The search covers 11 crystals of space group P-43m. The goal is a density of 3.3 g/cm³, within 0.1 g/cm³. Each candidate is calculated in turn with optB86b-vdW in VASP 6.6.1. The candidates and their known mean atomic mass are as follows:

```
candidate,mean atomic mass (u)
Sc3AlN4,27.2
KMnCu3S4,45.9
SiSn3C4,54.0
KVCu3S4,45.4
ZnCd3Se4,89.8
ScAl3N4,22.7
Cd3HgSe4,106.7
In4As3N,87.3
Al4As3N,43.3
MgCd3Se4,84.7
In4PN3,66.5
```

Earlier results on crystals of space group P-43m give a trend. Where the mean atomic mass is higher, the density is mostly higher. The choice of candidate follows it.

First comes In4As3N, with a density of 5.8 g/cm³. The result lies above the target. Next is ScAl3N4, with a lower mean atomic mass of 22.7 u. It gives 3.3 g/cm³. Its value meets the target of 3.3 g/cm³. This is the crystal that was looked for.